# Target mean nearest-neighbour distance of TaNbP2 (Imm2) and the corresponding thickness of a film with (100) faces

A mean nearest-neighbour distance of 2.483 Å, within 0.001 Å, was sought for TaNbP2 (Imm2) by varying the thickness of a film with (100) faces. All runs were performed with PET-OMat-S+D3(BJ) in UPET. The settings available for the runs are limited to 5, 6.6, 8.3 and 9.9 Å.

The first run, at 5 Å, gave 2.462 Å. With the first run placed at the end of the range and its value found to be too low, the settings on one side were excluded. The calculation at 8.3 Å followed and gave 2.477 Å. The direction proved correct but the step too small, and a further run at 9.9 Å gave 2.483 Å. The value agrees with the target of 2.483 Å within the tolerance, and the search was therefore stopped after three runs.